This section describes a search: at which pressure does the density of SrZrAl2O6 (I-42m) come to 5.42 g/cm³, within 0.01 g/cm³? The calculations were done with rigid-ion Morse, using LAMMPS. The choice is limited to 0, 2.5, 5 and 10 GPa. Runs at other settings are not possible.

The search begins at 0 GPa, with a result of 5.28 g/cm³. The result so far is too low, and pressure raises the density. On that basis the search continues with 2.5 GPa, which returns 5.35 g/cm³. Drawing a straight line through the last two results, we expect the target at about 5.0 GPa. The nearest setting we can use is 5 GPa, and it gives 5.42 g/cm³. That is close enough to the target of 5.42 g/cm³, and the search stops after three runs.